Calculations with PBEsol in VASP 6.6.1, one candidate at a time, are used to find which of 12 crystals of space group Pm has an effective electron mass of 1.066 mₑ, allowing 0.040 mₑ. Previous calculations supply the starting point here, namely the band gap of each candidate:

| candidate | band gap (eV) |
|---|---|
| Mg2ZnCdSe4 | 1.3 |
| Be3CdTe2Se2 | 1.6 |
| Sc2Zn2AlGaO8 | 2.7 |
| K2NaTaNb2O9 | 1.9 |
| Zn3In2Si3N8 | 0.7 |
| Zn3CdSe2S2 | 1.3 |
| YScAlInN4 | 1.0 |
| ZrSi5N8 | 2.6 |
| BaCaZr2O6 | 3.1 |
| Na2TeH2O | 1.4 |
| Ga2In2SeS3 | 1.1 |
| Au2SeC2SN2 | 1.7 |

In earlier calculations on crystals of space group Pm, a larger band gap has mostly been accompanied by a larger effective electron mass, which gives the search a sensible direction.

The first candidate is YScAlInN4, and its effective electron mass comes out at 0.340 mₑ. Since the value is below the target, the search moves to a crystal with a larger band gap, namely ZrSi5N8 (2.6 eV), which gives 1.078 mₑ. With that, the target of 1.066 mₑ is met within the tolerance, and the search has found its crystal after two runs.